This brief records a search among 10 crystals with the zinc-blende structure that contain lead for a lattice parameter a of 6.28 Å (tolerance 0.05 Å). Each candidate is calculated in turn with VASP at the PBE level.

The candidates and their mean atomic mass, which is already known, are given below.

| candidate | mean atomic mass (u) |
|---|---|
| PbS | 120 |
| FePb | 132 |
| PbC | 110 |
| PbAs | 141 |
| TaPb | 194 |
| PbO | 112 |
| PbTe | 167 |
| PbSe | 143 |
| SiPb | 118 |
| WPb | 196 |

Earlier results for crystals with the zinc-blende structure that contain lead show that those with a higher mean atomic mass mostly also have a larger lattice parameter a. This relation guides the choice of the next candidate.

Calculation begins with PbAs, which gives 6.65 Å. Since the value exceeds the target, the next candidate has a lower mean atomic mass. This is PbS (120 u), which yields 6.65 Å. The result is too high, so a crystal with a lower mean atomic mass is taken next: PbC, with a mean atomic mass of 110 u. It gives 5.34 Å. Drawing a straight line through the last two points gives a mean atomic mass of approximately 117 u. Among the candidates not yet calculated, SiPb (118 u) is nearest, and it gives 6.29 Å. Since the value is sufficiently close to the target of 6.28 Å, this is the crystal that was being looked for. The search required four runs.